At what strain along [100] under uniaxial stress would the mean nearest-neighbour distance of Sr2CuWO6 (I4/m) reach 2.0880 Å, within 0.0005 Å? Calculations with SevenNet-0 in SevenNet 0.13.0 were used to find out. Only a fixed set of settings was available for the simulations: -3, -1.5, 0, +1.5 and +3 %.

Starting at 0 %, the calculation returned 2.0964 Å. With the current value too high, the search drew on a basic fact: stretching a crystal usually moves its atoms apart. Following it, the next run was made at -1.5 % and gave 2.0923 Å. According to a linear estimate from the last two points, the target lay at about -3.1 %. The run at -3 %, the nearest setting, gave 2.0881 Å. This matched 2.0880 Å closely enough, and the search was complete.